### A target band gap among crystals that contain gallium

Using Quantum ESPRESSO 7.5 with PBEsol, band gap is calculated candidate by candidate to find which of 12 crystals that contain gallium reaches 3.46 eV within 0.10 eV. The table below lists the formation energy of each candidate, known from earlier calculations.

```
candidate    structure  formation energy (eV/atom)
La2AlGaO6       P4/mbm                     -3.0903
GaAuO2        P6_3/mmc                     -1.2238
Ga5P4N            Imm2                     -0.3486
AlGa3SbP5          R3m                     -0.2118
Ga2PbO4           Ama2                     -1.6907
GaAlN2        I4_1/amd                     -0.7839
AlGa3In2N6        P31m                     -0.5340
Ga4InSb3As2      I-4m2                     -0.1334
MgAl3GaCdO8        R3m                     -2.5603
GaIn3As3P         Pmm2                     -0.2175
Sr3Ga2Se6       I4/mmm                     -1.2380
Al5Ga2As7           C2                     -0.3990
```

Among crystals that contain gallium, a higher formation energy has mostly gone with a smaller band gap in earlier results. The choice of candidates follows this trend.

The calculation for GaAuO2 comes first and returns 0.00 eV.

Next is La2AlGaO6, whose formation energy of -3.0903 eV/atom is lower. Its result is 3.47 eV.

Matching the target of 3.46 eV, this crystal is the one sought, found after two runs.